Among 11 crystals that contain hydrogen, one with a minimum direct gap of 4.538 eV, within 0.200 eV, is sought. Calculations use HSE06@PBE in GPAW, one candidate per run. All structures had been relaxed with PBE before these calculations.

The candidates, with their known mean atomic mass:

| candidate | mean atomic mass (u) |
|---|---|
| KNaPdH4 (I-4m2) | 24.65 |
| GaHO2 (Pnnm) | 25.68 |
| Li4AsH (I4_1/a) | 17.28 |
| SrAgHSe (P4/nmm) | 68.87 |
| KHF2 (I4/mcm) | 19.53 |
| Na5Sb5P6H2 (Cm) | 50.65 |
| NaHO (P2_1/m) | 13.33 |
| Rb3NaH4 (Pmmm) | 35.43 |
| H4NF (P6_3mc) | 6.17 |
| LiAgH2 (Pmn2_1) | 29.21 |
| SrCaH4 (Pmn2_1) | 21.96 |

In earlier results for crystals that contain hydrogen, the mean atomic mass and the minimum direct gap mostly move in opposite directions. A candidate with a higher mean atomic mass is therefore expected to have a smaller minimum direct gap.

The search starts with SrAgHSe: minimum direct gap is 2.087 eV.

To raise the value, Na5Sb5P6H2 (mean atomic mass 50.65 u, so lower) is tried: 1.211 eV.

The rule of thumb fails for Na5Sb5P6H2: its result is further from the target. Factors besides mean atomic mass play a part. To raise the value, GaHO2 (mean atomic mass 25.68 u, so lower) is tried: 4.645 eV.

The target is met within the tolerance, and this crystal ends the search.